## Pressure required for a specified mean nearest-neighbour distance in Rb2S (antifluorite)

The task is to determine the pressure that brings the mean nearest-neighbour distance of Rb2S (antifluorite) to 3.15 Å within 0.01 Å. All runs use PBEsol in ABINIT. The set of permitted settings is 0, 2, 4, 6 and 8 GPa. Runs outside this set are not possible.

A first calculation at 8 GPa returns 3.05 Å. Pressure usually brings the atoms closer together. With the value too low, this points to 6 GPa as the next setting. Result: 3.10 Å. By a linear estimate, the target lies at about 4.0 GPa. Running at the nearest available setting, 4 GPa, gives 3.15 Å. The target of 3.15 Å is met within tolerance, and the search stops here.

The runs are summarized below in the sequence in which they were carried out.

<table>
<tr><th>pressure (GPa)</th><th>mean nearest-neighbour distance (Å)</th></tr>
<tr><td>8</td><td>3.05</td></tr>
<tr><td>6</td><td>3.10</td></tr>
<tr><td>4</td><td>3.15</td></tr>
</table>